It was to be found which of 10 crystals that contain gallium reaches a band gap of 1.83 eV, within 0.10 eV. For this, the candidates were calculated one at a time with G0W0@PBEsol, using VASP. Before these calculations, the structures were relaxed with PBEsol.

The mean atomic mass is already known for every candidate and is listed below:

```
candidate,structure,mean atomic mass (u)
Ga3AlAs4,P-43m,66.98
ScGaO3,R3c,32.54
Ga3AlN4,Pm,36.52
GaInP2,Cm,61.62
AlGaCu2O4,P-3m1,35.97
Al2GaAsP2,I-4m2,43.43
Y2GaInO6,P-6m2,45.83
Al2GaInN4,P3m1,36.82
GaInAsP,Pmm2,72.61
GaInAsP,P3m1,72.61
```

For crystals that contain gallium, a higher mean atomic mass has been found in earlier results to go mostly with a smaller band gap. The choice was guided by this.

The search was started with ScGaO3, which gave 5.65 eV.

Too high a result was obtained, and the next candidate, GaInAsP (Pmm2), was picked for its higher mean atomic mass of 72.61 u. Its result is 0.95 eV.

The last two results, joined by a straight line, reach the target at a mean atomic mass of about 65.11 u. The candidate nearest to this, Ga3AlAs4 (66.98 u), gave 1.56 eV.

A linear estimate from the last two results places the target at a mean atomic mass of about 64.49 u. The nearest remaining candidate is GaInP2, at 61.62 u, which gave 1.72 eV.

Too low a result was obtained, and the next candidate, Y2GaInO6, was picked for its lower mean atomic mass of 45.83 u. Its result is 3.85 eV.

Based on the runs so far and the rule that guided them, a mean atomic mass between 45.83 u and 61.62 u would be required. None of the remaining candidates lies in that interval, so the search has been ended. GaInP2 came closest, at 1.72 eV.